The aim is to find, among 12 crystals of space group P-6m2, a crystal whose maximum zone-centre phonon frequency without LO shift is 282.84 cm⁻¹ to within 20.00 cm⁻¹. The maximum zone-centre phonon frequency without LO shift was computed with SevenNet-0 in SevenNet, one candidate at a time.

The following table lists the mean nearest-neighbour distance of each candidate, taken from earlier calculations.

<table>
<tr><th>candidate</th><th>mean nearest-neighbour distance (Å)</th></tr>
<tr><td>TiPdRu2Si2</td><td>2.4978</td></tr>
<tr><td>Ti2TaSiC2</td><td>2.2322</td></tr>
<tr><td>Nb3MoN4</td><td>2.1959</td></tr>
<tr><td>YSc2AlO6</td><td>2.0330</td></tr>
<tr><td>GaAu2BC2</td><td>2.1391</td></tr>
<tr><td>InCuPCl</td><td>2.6083</td></tr>
<tr><td>GaFe6Bi</td><td>2.5128</td></tr>
<tr><td>NbMoN2</td><td>2.2278</td></tr>
<tr><td>InCo4P</td><td>2.3665</td></tr>
<tr><td>TiMo2CN2</td><td>2.1767</td></tr>
<tr><td>FeCo9</td><td>2.4508</td></tr>
<tr><td>ZrHfN2</td><td>2.2828</td></tr>
</table>

The choice is guided by earlier results for crystals of space group P-6m2: those with a larger mean nearest-neighbour distance mostly have a lower maximum zone-centre phonon frequency without LO shift.

For the first candidate, GaAu2BC2, the calculation yields a maximum zone-centre phonon frequency without LO shift of 879.85 cm⁻¹. The value lies above the target. A crystal with a larger mean nearest-neighbour distance is therefore next: GaFe6Bi, whose mean nearest-neighbour distance is 2.5128 Å. It gives 277.92 cm⁻¹. The search is complete: this is the crystal being looked for.